## Finding the strain along [100] under uniaxial stress that brings Si3Ge5 (Cm) to a chosen density

This search asks which strain along [100] under uniaxial stress gives Si3Ge5 (Cm) a density of 4.18 g/cm³, to within 0.01 g/cm³. Each step is a PBEsol calculation in GPAW. Only the settings 0, +1.5, +3 and +4.5 % are available for calculation.

We start at 0 % and obtain 4.26 g/cm³. So far the result is too high, and physics points the way: stretching a crystal usually lowers its density. The search therefore tries +3 % and obtains 4.18 g/cm³. That is within the tolerance, so the search stops here.